# The strain along [0001] under uniaxial stress at which Cr3Mo3Si2 (R32) reaches a target volume per atom

We want to find the strain along [0001] under uniaxial stress at which the volume per atom of Cr3Mo3Si2 (R32) reaches 13.128 Å³, within 0.020 Å³. We answer this with calculations using r2SCAN in VASP. The runs are limited to -3, -1.5, 0, +1.5 and +3 %.

The first result, at -3 %, is 12.831 Å³. The value so far is too low. We know that stretching a crystal usually gives it more volume. So the next run used 0 %. It gave 12.995 Å³. A linear estimate from the last two runs gives about +2.4 %. The closest setting we have is +3 %. The run there gives 13.170 Å³. One of the runs at 0 % and +3 % is too high and one is too low. So we choose +1.5 %, between them. The result is 13.081 Å³. The settings +1.5 % and +3 % are neighbours. The target of 13.128 Å³ lies between their results. Neither result is within the tolerance. The closest one is +3 %, with 13.170 Å³. A straight line between the two results reaches the target at about +2.3 %.